Screening crystals that contain chromium for a chosen Debye temperature

Among 10 crystals that contain chromium, one with a Debye temperature of 384.13 K, within 20.00 K, is sought. Candidates are calculated one at a time with MACE-MPA-0 in MACE 0.3.16. Earlier calculations give the mean nearest-neighbour distance of each candidate:

| candidate | mean nearest-neighbour distance (Å) |
|---|---|
| Cr2MoSi (Ama2) | 2.3726 |
| CrBeN2 (P6_3/mmc) | 1.9182 |
| Cr2FeTe4 (spinel) | 2.6457 |
| Ta4VCr2N7 (C2/m) | 2.0867 |
| VCrAs2 (P-3m1) | 2.5105 |
| MnCrTe2 (R3m) | 2.7395 |
| TiCr2WC2 (P4mm) | 1.9729 |
| Ta2NbV2CrC4 (Pm) | 2.0652 |
| TiCrAlC (P3m1) | 2.1885 |
| Cr2Fe2C (P4/mmm) | 2.0237 |

Earlier results for crystals that contain chromium show that those with a larger mean nearest-neighbour distance mostly have lower values of Debye temperature. This guides the choice.

1. The first candidate is Cr2Fe2C, with a Debye temperature of 583.84 K.
2. This is more than the target, which points toward a larger mean nearest-neighbour distance. Cr2MoSi, with 2.3726 Å, gives 567.16 K.
3. This is above the target. A candidate with a larger mean nearest-neighbour distance should help, and Cr2FeTe4 has one, at 2.6457 Å. Its result is 196.39 K.
4. The last two results, joined by a straight line, suggest a mean nearest-neighbour distance of about 2.5074 Å. Among the rest, VCrAs2 (2.5105 Å) is nearest. It gives 387.49 K.

This crystal is the one looked for, found after four runs.